At which pressure does the density of ZrO2 (P4_2/nmc) reach 6.77 g/cm³, give or take 0.03 g/cm³? Calculations with LDA in GPAW can answer that. Runs are possible at 0, 5, 10, 15 and 20 GPa, and at no other settings.

The search opens at 0 GPa, with a result of 6.38 g/cm³. Physics gives a clear hint here, since pressure raises the density. As the value so far is too low, the next step is 10 GPa, which yields 6.67 g/cm³. A straight line through the last two runs reaches the target at about 13.4 GPa. The nearest available setting is 15 GPa, which gives 6.79 g/cm³. That is close enough, and the search ends.

For reference, here are all the runs, in the order they were carried out.

```json
[
  {"pressure (GPa)": 0, "density (g/cm³)": 6.38},
  {"pressure (GPa)": 10, "density (g/cm³)": 6.67},
  {"pressure (GPa)": 15, "density (g/cm³)": 6.79}
]
```